For SiSn (P-6m2), the biaxial strain in the (0001) plane is varied until the mean nearest-neighbour distance equals 2.453 Å within 0.001 Å. Each run uses PBEsol in Quantum ESPRESSO. The available settings are restricted to -2.4, -1.6, -0.8 and 0 %.

The search starts at 0 %, which gives 2.479 Å. -0.8 % is chosen next because the value so far is too high and stretching a crystal usually moves its atoms apart. It gives 2.471 Å.

A straight line through the last two runs reaches the target at about -2.60 %. The nearest available setting is -2.4 %, which gives 2.454 Å. This meets the target of 2.453 Å within the tolerance, and the search is complete after three runs.

Below, the complete sequence of runs is given as a table, from first to last.

```
strain (%)  mean nearest-neighbour distance (Å)
0                                         2.479
-0.8                                      2.471
-2.4                                      2.454
```